The transverse strain of Lu (hcp) should come to -0.26 %, within 0.03 %. The question is which strain along [0001] under uniaxial stress achieves this. Runs with PBEsol in the unnamed plane-wave code are used to find out. Settings are fixed in advance. They are -2, -1, +1 and +2 %, and runs are possible at these only.

The opening run uses +2 %. It yields -0.33 %.

So far the result is too low. Since a crystal that is stretched in one direction usually shrinks across it, the search moves to +1 %. That run gives -0.16 %.

No setting meets the target. Its value, -0.26 %, falls between the results for +1 % and +2 %. These two settings are neighbours. Both miss by more than the tolerance. +2 % comes closest, with -0.33 %. Linear interpolation puts the target at about +1.6 %.